**Selection from crystals of space group P-1 on the basis of band gap**

Which of 11 crystals of space group P-1 has a band gap of 2.10 eV, within 0.10 eV, was determined by calculating the band gap of the candidates one by one with PBEsol in GPAW. All calculations were performed on geometries previously relaxed with PBE.

The candidates are listed below together with their known mean atomic mass.

| candidate | mean atomic mass (u) |
|---|---|
| CoCuP4 | 41 |
| Li2BiAsF12 | 33 |
| MnAlO3 | 26 |
| Pb2B2O5 | 57 |
| HfSiGe2O8 | 40 |
| CaAs2H4O8 | 21 |
| TaNb2VO8 | 45 |
| SrAs2H4O8 | 25 |
| MgAs2H4O8 | 20 |
| Na2NiH4Se2O10 | 22 |
| ScAl2Ga2N5 | 31 |

For crystals of space group P-1, earlier results indicate that the band gap is mostly smaller when the mean atomic mass is higher. This relation was applied in selecting the candidates.

A value of 3.74 eV was obtained for the first candidate, CaAs2H4O8.

As the value was too high, Li2BiAsF12 was taken next because of its higher mean atomic mass of 33 u. A value of 2.58 eV was obtained.

According to a linear estimate, the target corresponded to a mean atomic mass of about 38 u. The next candidate was HfSiGe2O8 (40 u), which gave 2.05 eV.

This crystal matches the target of 2.10 eV within the tolerance and was accordingly taken as the result of the search.